The task here is to pick out, from 12 films that contain sulfur, one with an ionisation energy of 6.516 eV to within 0.080 eV. The ionisation energy is calculated one crystal after another, using HSE06@PBE in GPAW 26.7.0. The crystal structures were relaxed with PBEsol beforehand. For each candidate, the band gap from earlier calculations is as follows.

| candidate | crystal structure | film | band gap (eV) |
|---|---|---|---|
| ZnHgS2(11-20) | R3m | 7.9 Å | 2.379 |
| LiGaSeS(100) | Pmn2_1 | 9.7 Å | 2.949 |
| BaSeS(010) | Cc | 9.6 Å | 2.299 |
| PbS(001) | rock salt | 17.7 Å | 1.322 |
| NaBiS2(010) | Fdd2 | 8.7 Å | 1.325 |
| ZnCdSeS(11-20) | P3m1 | 4.0 Å | 3.537 |
| Ge5Te4S(010) | Cm | 4.1 Å | 0.911 |
| SrS(110) | – | 8 Å, Sr at the surface | 3.206 |
| Na3PS4(001) | I-43m | 17.3 Å | 3.452 |
| Pb2TeS(010) | C2/m | 4.4 Å | 2.066 |
| GeSnS2(010) | Cm | 3.9 Å | 1.781 |
| Ge3Sn2Te3S2(010) | Cm | 6.2 Å | 0.589 |

For films that contain sulfur, previous results show the ionisation energy is mostly higher where the band gap is larger. We use this to pick the next candidate.

1. BaSeS(010) goes first and comes out at 4.936 eV.
2. Too low. Going to a larger band gap, I picked ZnCdSeS(11-20) (3.537 eV), which gives 6.793 eV.
3. A straight line through the last two results puts the target at a band gap of about 3.352 eV. Among the remaining candidates, Na3PS4(001) comes nearest, at 3.452 eV. It gives 6.441 eV.

That matches the target of 6.516 eV, and the search is done after three runs.